Which of 14 crystals that contain aluminium has a volume per atom of 13.811 Å³, within 0.500 Å³? Calculations with PET-OMAD-S in UPET 0.3.1, one candidate at a time, can find out. Already on hand for all candidates is the mean atomic mass, given below.

| candidate | structure | mean atomic mass (u) |
|---|---|---|
| Al5GaAs6 | P31m | 54.51 |
| LiAl2Cd2 | P4/nmm | 57.14 |
| AlInB3N5 | Cm | 24.43 |
| TiTaVAl5 | P4/mmm | 51.83 |
| AlGa3AsN3 | P3m1 | 44.14 |
| Al6GaBSb8 | P-42m | 76.03 |
| Al4CuIr | R-3m | 60.62 |
| ScAlO3 | Pnma | 23.99 |
| Ti4AlGaC2 | P-6m2 | 39.02 |
| ScAlGaInN4 | Pm | 39.06 |
| Al7BN8 | P3m1 | 19.48 |
| Sc2Al3In3N8 | Cmm2 | 39.21 |
| Zr2Al3Sn3 | P-4m2 | 77.44 |
| Ti2Al5W | Pmm2 | 51.81 |

Among crystals that contain aluminium, a higher mean atomic mass has mostly gone together with a larger volume per atom in earlier results, and that pattern guides the search.

The first candidate is AlInB3N5, and its volume per atom comes out as 8.192 Å³.

Below the target, then. Next in line is AlGa3AsN3, chosen for its higher mean atomic mass of 44.14 u, and it gives 13.583 Å³.

This is the crystal the search was looking for, found after two runs.